**The ionisation energy of films that contain tellurium: selecting a candidate with a desired value**

Among 8 films that contain tellurium, a crystal is sought with an ionisation energy of 4.9 eV, within a tolerance of 0.1 eV. The ionisation energy of each candidate is calculated in turn with LDA, using the unnamed code. For each candidate, the mean nearest-neighbour distance has been determined in earlier calculations. These values are collected below.

```json
[
  {"candidate": "AlAgTe2(110)", "crystal structure": "I-42d", "film": "13.2 Å", "mean nearest-neighbour distance (Å)": 2.606},
  {"candidate": "PbTe(110)", "crystal structure": "rock salt", "film": "13.5 Å", "mean nearest-neighbour distance (Å)": 3.037},
  {"candidate": "Zn2CdHg2Te5(010)", "crystal structure": "Cm", "film": "6.6 Å", "mean nearest-neighbour distance (Å)": 2.637},
  {"candidate": "MgSnTeS(11-20)", "crystal structure": "R3m", "film": "14.2 Å", "mean nearest-neighbour distance (Å)": 2.610},
  {"candidate": "ZnCdTeSe(11-20)", "crystal structure": "R3m", "film": "12.7 Å", "mean nearest-neighbour distance (Å)": 2.507},
  {"candidate": "Te5Se(100)", "crystal structure": "C2", "film": "11.8 Å", "mean nearest-neighbour distance (Å)": 2.722},
  {"candidate": "ZnCd2Te2Se(010)", "crystal structure": "Imm2", "film": "4.3 Å", "mean nearest-neighbour distance (Å)": 2.559},
  {"candidate": "ZnHg2Te2S(010)", "crystal structure": "–", "film": "13 Å, S at the surface", "mean nearest-neighbour distance (Å)": 2.513}
]
```

Among films that contain tellurium, a larger mean nearest-neighbour distance has in earlier results mostly gone together with a lower ionisation energy. The search draws on this tendency. For AlAgTe2(110), the first candidate, the calculation yields 5.5 eV. Being too high, this value points to a crystal with a larger mean nearest-neighbour distance. PbTe(110), with 3.037 Å, is calculated next and gives 4.9 eV. The result matches the target of 4.9 eV, so this crystal is the one sought.